Of 12 crystals that contain magnesium, the aim was to identify one with a density of 6.87 g/cm³, to within 0.20 g/cm³. The density was obtained with PET-MAD-S 1.6 in UPET 0.3.1, candidate by candidate. The following table lists the known mean atomic mass of each candidate.

| candidate | mean atomic mass (u) |
|---|---|
| Mg2Sn (P-62m) | 55.8 |
| Mg3CdTe4 (P-4m2) | 87.0 |
| LiMgPdSn (F-43m) | 64.1 |
| Mg2Zn3SeS4 (R3m) | 45.2 |
| Ca2Mg2ScHfGe4 (Amm2) | 64.3 |
| MgNb3 (Pm-3n) | 75.8 |
| MgAg3 (Cu3Au type) | 87.0 |
| MgZn3O4 (Pm) | 35.6 |
| Mg2Cu2AsP (P-6m2) | 46.9 |
| MgZrAlIr (F-43m) | 83.7 |
| MgZnCd2Se2S2 (Fmm2) | 67.1 |
| MgSiAsP (R3m) | 39.6 |

Earlier results for crystals that contain magnesium showed that those with a higher mean atomic mass mostly had a higher density, and this guided the choice of candidates. The search began with MgSiAsP, which gave 2.91 g/cm³. The value fell short of the target, and MgNb3, whose mean atomic mass of 75.8 u was higher, was calculated next. It gave 6.78 g/cm³. The search therefore ended with this crystal, which came within the tolerance of the target.